## Which biaxial strain in the (0001) plane gives the target strain normal to the plane in SiC (P6_3mc)

Runs in GPAW with r2SCAN are used to find the biaxial strain in the (0001) plane at which the strain normal to the plane of SiC (P6_3mc) comes to 0.28 %, to within 0.03 %. Calculations are limited to -1.5, -0.75, +0.75 and +1.5 %.

Starting at -0.75 %, the value comes out at 0.14 %.

-1.5 % is tried next because the value so far is too low and a crystal that is stretched in a plane usually gets thinner across it. The result is 0.28 %. This is close enough, and the search ends.